This section searches 11 crystals of space group Cm for a band gap of 1.49 eV, within 0.06 eV. Calculations are done individually with Quantum ESPRESSO, using rVV10. Values of mean nearest-neighbour distance for each candidate, from earlier calculations, are listed below.

| candidate | mean nearest-neighbour distance (Å) |
|---|---|
| GaB2PN2 | 1.61 |
| Bi3As | 2.93 |
| Hg3BiSbS2Cl8 | 2.59 |
| InBiTe3 | 3.04 |
| Ge2Pb2Te3Se3 | 2.83 |
| InB2PN2 | 1.65 |
| AlB2PN2 | 1.61 |
| Bi4TeSe5 | 2.97 |
| Sb3As | 2.77 |
| Bi2Te2Se | 3.07 |
| B3As | 1.76 |

For crystals of space group Cm, earlier results indicate that a larger mean nearest-neighbour distance mostly goes with a smaller band gap. The next candidate is chosen on this basis.

The search starts with B3As, which gives 0.00 eV. The result falls short of the target. The next candidate has a smaller mean nearest-neighbour distance: GaB2PN2 (1.61 Å), which gives 1.45 eV. This crystal is the one sought, and the search ends.